The aim is to identify, among 16 crystals that contain oxygen, one with a band gap of 1.431 eV within 0.100 eV, and to this end the candidates are calculated one at a time with PBE in VASP 6.6.1. For each of the candidates, the formation energy is known from previous calculations, as summarised in the table that follows.

```
candidate   structure  formation energy (eV/atom)
TiGe3As4O2         P1                      -0.509
SiGe2SnO8        P2/m                      -1.796
ScTaPb2O6        Amm2                      -2.366
NaYC2O6            C2                      -2.148
KZr2BiO6       P4/mmm                      -2.543
KZn4PO3         P-6m2                      -0.926
CsLiTeO4          I-4                      -1.476
Si2GeSnO8          Pm                      -2.019
Ba2CrNiO6      P4/mmm                      -1.901
La2LuAlO6       P-6m2                      -3.290
Li2GaInO4      C222_1                      -1.855
CaCuTeO          Pmmm                      -0.717
Sr4CuAgO8        C2/m                      -1.696
Ba3Zr2TiO9      P-3m1                      -3.253
Cs2LiOs2O6        R-3                      -1.200
ScGa2InO6       P-3m1                      -2.197
```

The choice of candidates is guided by earlier results for crystals that contain oxygen, in which the band gap is mostly smaller where the formation energy is higher.

The first crystal calculated is Sr4CuAgO8, which gives 0.000 eV.

This falls short of the target, and the search therefore turns to a crystal with a lower formation energy, namely ScTaPb2O6 (-2.366 eV/atom). Its result is 2.874 eV.

The last two results, joined by a straight line, point to a formation energy of about -2.030 eV/atom. The search therefore continues with Si2GeSnO8, whose formation energy of -2.019 eV/atom is the closest among those left, and obtains 1.984 eV.

A linear estimate based on the last two results suggests a formation energy of about -1.803 eV/atom. Of the remaining crystals, SiGe2SnO8 (-1.796 eV/atom) lies nearest to this, and its result is 1.432 eV.

The search therefore ends with this crystal, which matches the target of 1.431 eV after four runs.